This memo sets out a search among 11 crystals that contain oxygen for a band gap of 5.0 eV within 0.1 eV, calculating one candidate at a time with QSGW in VASP 6.6.1. Relaxed structures from PBEsol served as the starting point for these calculations.

Known values of mean atomic mass for the candidates are as follows.

```
candidate  structure  mean atomic mass (u)
ZnO        rock salt                 40.69
Ba2HfTiO6      Fm-3m                 59.70
MgO        rock salt                 20.15
Si3SnO8         Cmmm                 27.58
Ga2O3           R-3c                 37.49
ZrSi3O8         Cmmm                 25.29
In2O3           R-3c                 55.53
LaScAl2O6      P-3m1                 33.38
LaAl2BiO6      P-3m1                 49.78
Ba2TiPbO6      Fm-3m                 62.57
LiTaO3           R3c                 47.18
```

Among crystals that contain oxygen, a higher mean atomic mass has generally gone with a smaller band gap in earlier results, and the search is steered accordingly.

We began with LiTaO3, which gives 6.5 eV. The value exceeds the target. We therefore moved to Ba2HfTiO6, whose mean atomic mass is higher at 59.70 u, and obtained 5.0 eV. This crystal fits the target, and the search stops here.